This entry searches for the pressure at which MoPBr (P-6m2) has a lattice parameter a of 3.19 Å, within 0.01 Å. All runs use PBE+D3(BJ) in VASP. Runs are available only at 0, 1.5, 3 and 6 GPa.

First run: 3 GPa, giving 3.15 Å. The value so far is too low. Since pressure usually shortens the lattice parameters, the next setting is 0 GPa. It gives 3.19 Å. This meets the target of 3.19 Å. No further runs.